The task was to find the biaxial strain in the (11-20) plane at which the volume per atom of TiCoGe (P-62m) reached 13.75 Å³, within 0.03 Å³. This was answered with calculations using PBE in Quantum ESPRESSO. The available settings were -1.2, 0, +1.2 and +2.4 %, and no runs were made at other values.

A first run was made at +2.4 %. It gave 14.14 Å³. So far the value had been too high. It is established that stretching a crystal usually gives it more volume, so +1.2 % was chosen for the next run, and it gave 13.95 Å³. From the last two runs, a linear estimate placed the target near -0.1 %. We used the closest available setting, 0 %, and obtained 13.77 Å³. This was close enough to the target, and we stopped the search at that point.